For Ba2TaSnO6 (P4/mmm), the biaxial strain in the (001) plane is varied until the volume per atom lies within 0.1 Å³ of 15.0 Å³. The volume per atom at each setting is calculated with PBEsol in VASP 6.6.1. Runs are available only at 0, +1.2, +2.4 and +3.6 %.

The first run, at 0 %, gives 14.5 Å³. The last result is too low. Given that stretching a crystal usually gives it more volume, the search continues with +1.2 %. The result there is 14.7 Å³.

The last step went the right way but not far enough, so the next run is at +2.4 %. It gives 15.0 Å³. The search is complete after three runs, since this value is within the tolerance.